Search among antimony-doped crystals by change in volume per atom

Calculations with PBEsol in VASP are made, candidate by candidate, to find which of 9 antimony-doped crystals reaches a change in volume per atom of 1.093 % within 0.100 %. Earlier calculations give the distance to the site's neighbours of every candidate, as listed in the following table.

| candidate | crystal structure | defect | mean distance to neighbours (Å) |
|---|---|---|---|
| ZnSnSe2 | Pm | Sb-doped, cell of 32 atoms | 3.253 |
| Al3Pd4Ge | R3 | Sb-doped, cell of 32 atoms | 2.688 |
| Ta5Si3 | I4/mcm | Sb-doped, cell of 32 atoms | 2.698 |
| Cd5HgTe3S3 | P3m1 | Sb-doped, cell of 36 atoms | 2.739 |
| K3Na3B2S6 | P-1 | Sb-doped, cell of 28 atoms | 2.216 |
| Si2GeC | P-4m2 | Sb-doped, cell of 32 atoms | 2.479 |
| IrRuO4 | Cmmm | Sb-doped, cell of 24 atoms | 2.009 |
| Mg4GeSn | P4/mmm | Sb-doped, cell of 24 atoms | 2.970 |
| Mg2ZnCdTe4 | Cm | Sb-doped, cell of 32 atoms | 2.736 |

A trend is known from earlier results for antimony-doped crystals: a larger distance to the site's neighbours mostly goes with a smaller change in volume per atom. It is applied here to guide the choice. The change in volume per atom of Sb-doped Ta5Si3, taken first, comes out as 1.934 %. As the last value lies above the target, Sb-doped Cd5HgTe3S3, with a larger distance to the site's neighbours of 2.739 Å, follows. It yields −0.235 %. As the last value lies below the target, Sb-doped Mg2ZnCdTe4, with a smaller distance to the site's neighbours of 2.736 Å, follows. It yields −0.202 %. No crystal was found. The distance to the site's neighbours sought was narrowed to the range from 2.698 Å to 2.736 Å by the results and the guiding rule, and no untried candidate falls within it. The closest value, 1.934 %, was recorded for Sb-doped Ta5Si3.